Here we search 13 films with (11-20) faces that contain bismuth for one with a work function of 3.97 eV, with a tolerance of 0.04 eV. Each step is a PBEsol calculation in VASP for a single candidate. Here is the mean nearest-neighbour distance for each candidate, as found in earlier calculations.

| candidate | crystal structure | film | mean nearest-neighbour distance (Å) |
|---|---|---|---|
| Na6BiSb(11-20) | P-6m2 | 8.0 Å | 3.064 |
| ZnInNiBi(11-20) | P3m1 | 6.4 Å | 2.536 |
| SrHfBiSb(11-20) | R3m | 6.4 Å | 2.965 |
| PdBi(11-20) | NiAs type | 4.3 Å | 2.674 |
| ZnSiBiAs(11-20) | R3m | 6.2 Å | 2.441 |
| BiSbTe(11-20) | P3m1 | 4.4 Å | 2.897 |
| Ga2InBiSb2(11-20) | P3m1 | 6.7 Å | 2.697 |
| Bi2TeSe(11-20) | R-3m | 9.4 Å | 2.892 |
| Lu2Pt2BiSb(11-20) | R3m | 4.6 Å | 2.656 |
| NiBi(11-20) | NiAs type | 4.1 Å | 2.553 |
| MgBi(11-20) | – | 9 Å, Mg at the surface | 3.004 |
| Mg4GaBi(11-20) | R-3m | 9.3 Å | 2.728 |
| Ga2AuBi3(11-20) | P6/mmm | 8.2 Å | 2.867 |

For films with (11-20) faces that contain bismuth, earlier results suggest that a larger mean nearest-neighbour distance usually goes with a smaller work function. This helps us decide which candidate to try.

1. To begin, we take ZnSiBiAs(11-20), which gives 4.75 eV.
2. To bring the value down toward the target, we try Bi2TeSe(11-20), with a larger mean nearest-neighbour distance of 2.892 Å. The result is 3.91 eV.
3. If the mean nearest-neighbour distance and the result were linked by a straight line, the target would sit at about 2.860 Å. We choose Ga2AuBi3(11-20), whose mean nearest-neighbour distance of 2.867 Å is closest, and get 3.99 eV.

We are now close enough to the target of 3.97 eV, and this crystal is the one we wanted.